The aim is to find the share of Zr replaced by Hf at which ZrN (rock salt) has a linear thermal expansion coefficient at 300 K of 6.70 ×10⁻⁶/K, within 0.07 ×10⁻⁶/K. The linear thermal expansion coefficient at 300 K is calculated with PET-OMAD-S in UPET. The available settings are limited to 0, 25, 50, 75 and 100 %.

The search begins at 50 %, with a result of 6.30 ×10⁻⁶/K. Being below the target, this result alone does not show which way to move. A run at 100 % gives 5.40 ×10⁻⁶/K. From a linear estimate through the last two points, the target lies at about 28 %. The run at the nearest available setting, 25 %, gives 6.53 ×10⁻⁶/K. Moving further in the same direction, to 0 %, gives 6.71 ×10⁻⁶/K. This meets the target of 6.70 ×10⁻⁶/K within the tolerance, and no further runs are needed. Interpolation between the runs places exactly 6.70 ×10⁻⁶/K at about 1.4 %.